### Matching a required minimum optical phonon frequency among crystals of four elements

Of 10 crystals of four elements, one is sought whose minimum optical phonon frequency comes to 23 cm⁻¹, within 4 cm⁻¹. Each candidate is calculated in turn with r2SCAN in the unnamed plane-wave code.

From earlier calculations, the candidates have the following values of volume per atom:

<table>
<tr><th>candidate</th><th>volume per atom (Å³)</th></tr>
<tr><td>Ba2SiGeN4 (I-4)</td><td>15.09</td></tr>
<tr><td>Cd5TeSeS3 (R3m)</td><td>27.87</td></tr>
<tr><td>ScAlGa2N4 (P-42m)</td><td>11.86</td></tr>
<tr><td>Ca4BiSbO (I4mm)</td><td>26.10</td></tr>
<tr><td>HfNb2VN4 (P-6m2)</td><td>10.37</td></tr>
<tr><td>GaAuPdSb (P3m1)</td><td>19.83</td></tr>
<tr><td>TiZnCu2S4 (I-42m)</td><td>18.82</td></tr>
<tr><td>AlGa3Bi2As2 (Cmm2)</td><td>27.16</td></tr>
<tr><td>B7Sb2As2P3 (R3m)</td><td>14.04</td></tr>
<tr><td>Cu2AgPSe4 (I-42m)</td><td>21.76</td></tr>
</table>

Earlier results for crystals of four elements show that those with a larger volume per atom mostly have a lower minimum optical phonon frequency. This guides the choice among the candidates. Starting with GaAuPdSb, the result is 61 cm⁻¹. Since the value lies above the target, Ca4BiSbO is chosen next for its larger volume per atom of 26.10 Å³. It yields 70 cm⁻¹. The rule of thumb fails for Ca4BiSbO, whose result moved away from the target. The volume per atom does not settle the matter alone. To lower the result, a crystal with a larger volume per atom is taken: Cd5TeSeS3 (27.87 Å³). Its result is 22 cm⁻¹. This crystal meets the target of 23 cm⁻¹ within the tolerance and is the one that was looked for.